The question is which of 16 crystals that contain oxygen has an effective electron mass of 0.88 mₑ, within 0.07 mₑ. To answer it, the effective electron mass is calculated with PBEsol+D3(BJ) in GPAW, one candidate after the other. These calculations start from structures that had already been relaxed with PBEsol.

For each candidate, the band gap is already available from earlier calculations.

| candidate | structure | band gap (eV) |
|---|---|---|
| Mg3Zn4CdO8 | Pm | 0.856 |
| KClO3 | P2_1/m | 5.397 |
| In2Ge2O7 | Fd-3m | 1.315 |
| RbAgO | P4/nmm | 0.500 |
| AlAgO2 | P6_3/mmc | 1.558 |
| Si2GeO6 | C2 | 4.715 |
| SiO2 | Imma | 6.465 |
| GaCuO2 | P6_3/mmc | 0.938 |
| AlBiO3 | R3m | 2.475 |
| ZnSiO3 | C2/m | 2.825 |
| IClO | R-3 | 1.022 |
| NaNO3 | R-3c | 3.034 |
| SiO2 | P4_12_12 | 5.586 |
| SiO2 | P3_221 | 5.814 |
| AlGa3O6 | Cm | 2.656 |
| Si3SnO8 | P2/m | 3.003 |

For crystals that contain oxygen, earlier results suggest that the band gap and the effective electron mass tend to rise together. Candidates with a larger band gap are therefore expected to have a larger effective electron mass. Calculating AlGa3O6 first gives an effective electron mass of 0.27 mₑ. Too low. A larger band gap should help, so Si2GeO6 (4.715 eV) comes next and yields 0.52 mₑ. To bring the value up, the search moves to a larger band gap. With 5.586 eV, SiO2 (P4_12_12) is chosen, and it gives 0.54 mₑ. The value falls short of the target, so the next choice is SiO2 (Imma), whose band gap is larger at 6.465 eV. Its result is 0.92 mₑ. With this result, the search has found its crystal after four runs.